At what biaxial strain in the (11-20) plane does the density of AlGaO3 (R3m) reach 4.86 g/cm³, within 0.01 g/cm³? Calculations with MACE-MPA-0 in MACE answer this. Runs are possible only at -1.6, -0.8, 0, +0.8 and +1.6 %.

A first calculation at 0 % gives 4.90 g/cm³. The value so far is too high. Since stretching a crystal usually lowers its density, the next setting is +1.6 %. It gives 4.81 g/cm³. A straight line through the last two runs reaches the target near +0.71 %. The nearest available setting is +0.8 %, which gives 4.85 g/cm³. This meets the target, 4.86 g/cm³, within the tolerance. The search took three runs.